# Searching crystals that contain lutetium for a wanted volume per atom

Problem: which of 12 crystals that contain lutetium has a volume per atom of 10.983 Å³, within 0.300 Å³? The volume per atom is calculated with r2SCAN in the unnamed plane-wave code, one candidate at a time. Each candidate's mean atomic mass is listed here:

```
candidate	structure	mean atomic mass (u)
LuNbO4	P-4m2	55.31
LuTaO4	P2/c	69.99
LuBiO4	C2/c	74.66
LuSc3Al2Ga2O12	R3	34.76
LuB2	P6/mmm	65.53
Lu2Ni3Si5	Ibam	66.64
LiLuRhSb	F-43m	101.64
LuScTa2O8	I-4m2	59.15
Ba2LuCu3O6	P4/mmm	61.36
LuTaO4	Pc	69.99
NaLuRhSb	P-43m	105.66
Lu2CdSiO6	R-3	58.64
```

Guide for the choice: in earlier results for crystals that contain lutetium, the volume per atom is mostly larger where the mean atomic mass is higher.

The search begins with LuTaO4 (Pc), which gives 12.109 Å³.

The result lies above the target, so Ba2LuCu3O6, whose mean atomic mass is lower at 61.36 u, is tried. It gives 14.527 Å³.

With Ba2LuCu3O6, the result moved away from the target, which the rule of thumb did not predict. Mean atomic mass is not everything, and the search continues. To bring the value down, LuSc3Al2Ga2O12 is taken next, since its mean atomic mass is lower (34.76 u). The result is 10.326 Å³.

Since the value is too low, the search moves to a higher mean atomic mass. The choice is LuNbO4 (55.31 u), which gives 11.185 Å³.

LuNbO4 meets the target with 11.185 Å³, after four runs.